The runs below search 9 crystals that contain tellurium for one whose density is 8.0 g/cm³, allowing 0.1 g/cm³ either way. Each run covers one candidate and uses PBE in VASP 6.6.1. The search uses the mean atomic mass of each candidate, already known and given in this table.

```
candidate                   mean atomic mass (u)
CuTe (CsCl type)                            95.6
Cd2TeSe5 (I4/mmm)                           93.4
ScGa3Te (P6/mmm)                            76.3
BiTe (Pm)                                  168.3
MgCd2Te3 (I-4m2)                           105.3
TiSiTe3 (cubic perovskite)                  91.8
Re2Te (antifluorite)                       166.7
Zr2TeSe (P-6m2)                             97.3
TaTeI2 (Pmmm)                              140.6
```

For crystals that contain tellurium, the mean atomic mass and the density have mostly risen together in earlier results. Those with a higher mean atomic mass tend to have a higher density, and this guides the choice.

The search begins with MgCd2Te3, which gives 4.9 g/cm³.

That is below the target. The next candidate therefore has a higher mean atomic mass: TaTeI2, at 140.6 u, which gives 6.0 g/cm³.

Too low, so the next choice is Re2Te, whose mean atomic mass is higher (166.7 u). The result is 14.4 g/cm³.

The search ends here without a match. Judging by the results so far and by the rule that guided the search, the wanted crystal should have a mean atomic mass between 140.6 u and 166.7 u, but none of the untried candidates lies in that range. The closest result was that of TaTeI2, at 6.0 g/cm³.